# Screening of films that contain nitrogen for a specified band gap

To determine which of 8 films that contain nitrogen has a band gap of 1.59 eV (tolerance 0.10 eV), successive PBE calculations were performed in VASP 6.6.1, one candidate at a time. The mean nearest-neighbour distance of each candidate, as obtained in earlier calculations, appears in the table below.

```
candidate,crystal structure,film,mean nearest-neighbour distance (Å)
GaIn2N3(100),I-4m2,6.9 Å,2.0370
AlN(10-10),wurtzite,5.4 Å,1.8005
ZrHfN2(110),P4/mmm,4.6 Å,2.2170
Hf4C3N(11-20),R-3m,8.2 Å,2.2115
Ga3AlN4(11-20),P3m1,6.4 Å,1.8730
Hf3CN2(100),C2/m,9.7 Å,2.2109
ZrMoN2(11-20),P-6m2,7.5 Å,2.1098
Al5GaN6(10-10),P31m,14.1 Å,1.8740
```

Earlier data for films that contain nitrogen suggest that the mean nearest-neighbour distance and the band gap vary in opposite directions: where the mean nearest-neighbour distance is larger, the band gap is mostly smaller. The choice of candidates followed this pattern.

The initial candidate was ZrHfN2(110), whose band gap came out at 0.00 eV. To raise the value, a candidate with a smaller mean nearest-neighbour distance was selected. ZrMoN2(11-20), with 2.1098 Å, gave 0.00 eV. Since the value was too low, Al5GaN6(10-10) was calculated next, its mean nearest-neighbour distance of 1.8740 Å being smaller. The result was 2.88 eV. With the result above the target, the search moved to GaIn2N3(100), whose mean nearest-neighbour distance is larger at 2.0370 Å, and obtained 0.63 eV. The search was therefore concluded without a match. The results, taken together with the guiding rule, place the mean nearest-neighbour distance of the sought crystal between 1.8740 Å and 2.0370 Å, whereas no remaining candidate lies in that interval. Of the crystals examined, GaIn2N3(100) came nearest, with 0.63 eV.